Out of 8 crystals of space group C222, I wanted one whose degree of spin polarisation near the Fermi level came to 97.67 % within 2.00 %. I ran PBE calculations in VASP, one candidate after another.

I already had the mean atomic mass for all candidates:

```
candidate    mean atomic mass (u)
Hf2CoPd3Si4                  84.8
Hf2CoPt3Si4                 111.3
TiCr2Ge6                     65.3
HfV2O6                       41.8
Cr2MoSn6                    101.4
TiCr2Ga6                     63.4
Nb2MnSi6                     45.5
ZnFeSn8                     107.1
```

Among crystals of space group C222, earlier results showed mean atomic mass and degree of spin polarisation near the Fermi level mostly moving in opposite directions: a higher mean atomic mass usually meant a lower degree of spin polarisation near the Fermi level. This guided the choice. I started with Hf2CoPd3Si4, which gave 7.43 %. The result was below the target, so the next candidate needed a lower mean atomic mass. I chose HfV2O6 (41.8 u), which gave 96.96 %. That was within the tolerance of the target, so this crystal was the one I was looking for.